At what pressure does the volume per atom of LaAlO3 (cubic perovskite) reach 10.46 Å³ within 0.03 Å³? Runs with r2SCAN+D4 in VASP 6.6.1 settle this. Calculations are available only at 0, 3, 6, 9 and 12 GPa, so the answer must be chosen from these settings.

At 0 GPa, the starting point, the result is 10.76 Å³. It is known that pressure lowers the volume per atom. The present value is too high, so the search moves to 3 GPa and obtains 10.61 Å³. A linear estimate places the target at about 6.0 GPa. At 6 GPa, the nearest available setting, the result is 10.48 Å³. With this result inside the tolerance, the search stops.